Question: which of 10 crystals that contain hafnium has an effective electron mass of 0.59 mₑ, within 0.03 mₑ? The effective electron mass is calculated for one candidate at a time, with PBEsol in VASP.

Known band gap values for the candidates, from earlier calculations:

| candidate | structure | band gap (eV) |
|---|---|---|
| Mg4ZrHfO8 | C2/m | 4.039 |
| Hf2TiSnO8 | P3m1 | 3.803 |
| ZrHfSi2Se8 | I-4m2 | 0.676 |
| Sr2HfTiO6 | Fm-3m | 2.490 |
| HfSi3O8 | Immm | 3.527 |
| HfSi4GeO12 | C2 | 4.735 |
| HfGe2SnO8 | Cmmm | 1.772 |
| HfSiO4 | P-4m2 | 2.209 |
| HfSiGe2O8 | Immm | 2.325 |
| HfO2 | P4_2/mnm | 3.886 |

Among crystals that contain hafnium, a larger band gap mostly goes with a larger effective electron mass, according to earlier results. The choice follows this.

1. Run 1 is HfGe2SnO8. Result: 0.28 mₑ.
2. The result lies below the target. The next candidate therefore has a larger band gap: Sr2HfTiO6, at 2.490 eV, which gives 0.59 mₑ.

It meets the target of 0.59 mₑ. This is the crystal sought.